I used LDA in SIESTA to find which of 9 crystals that contain boron reaches a band gap of 3.8 eV. The tolerance was 0.2 eV, and each run covered one candidate. Before these calculations, the structures were relaxed with rev-vdW-DF2.

For all candidates, the mean atomic mass is known beforehand:

| candidate | mean atomic mass (u) |
|---|---|
| ScB7N8 (Amm2) | 14.5 |
| AlB5P2N4 (P3m1) | 16.6 |
| AlB5N6 (Cm) | 13.8 |
| ScB2N3 (C2/m) | 18.1 |
| AlBPN (P3m1) | 20.7 |
| BN (R3m) | 12.4 |
| GaB3P2N2 (P3m1) | 24.0 |
| InB7N8 (Cmm2) | 18.9 |
| BN (zinc blende) | 12.4 |

For crystals that contain boron, earlier results link the two properties in opposite directions. Those with a higher mean atomic mass mostly have a smaller band gap. I picked candidates on that basis.

The search began with GaB3P2N2. That gives 0.6 eV.

That is too low. So the next candidate has a lower mean atomic mass: AlB5P2N4, at 16.6 u. It gives 0.7 eV.

The result is below the target. I moved to a crystal with a lower mean atomic mass, BN (R3m) with 12.4 u. It comes out at 3.9 eV.

This is the one. The search among the crystals stops here.